Density of Li2Sn2C3 (R3m) as a function of pressure

Calculations with PBEsol in VASP are used to find the pressure at which Li2Sn2C3 (R3m) has a density of 5.02 g/cm³, within 0.01 g/cm³. Runs are possible only at the following settings: 0, 2, 4 and 6 GPa.

At 0 GPa, a value of 4.92 g/cm³ is obtained in the first run. The value obtained so far is too low. Since pressure raises the density, 4 GPa was run next, and 5.12 g/cm³ was obtained. A straight-line estimate through the last two points gives about 2.0 GPa. The nearest available setting is 2 GPa, and it yields 5.02 g/cm³. The tolerance is met, and the search is concluded after three runs.